Among 8 crystals that contain barium, one with a minimum direct gap of 1.9 eV, within 0.1 eV, is to be found. Candidates are calculated one by one with PBE0 in PySCF 2.15.1. Before these calculations, the structures were relaxed with a different method, PBE.

The following table gives the known mean atomic mass of each candidate.

```
candidate,mean atomic mass (u)
BaCd2P2 (P-3m1),84.8
BaCu2PI (I4mm),84.5
BaTiO3 (P4mm),46.6
BaZrO3 (cubic perovskite),55.3
BaTiO3 (cubic perovskite),46.6
BaLiBi (P-6m2),117.8
BaLiAs (P-6m2),73.1
BaLiP (P-6m2),58.4
```

Since earlier results for crystals that contain barium show the minimum direct gap mostly falling as the mean atomic mass rises, we choose candidates with this in mind.

A calculation for BaZrO3 comes first and yields 5.6 eV. Since the value is too high, we look for a higher mean atomic mass. BaLiBi, at 117.8 u, gives 1.5 eV. This is too low, so we turn to a crystal with a lower mean atomic mass: BaCd2P2, with 84.8 u. It gives 1.9 eV. We have found the crystal we were looking for, which ends the search.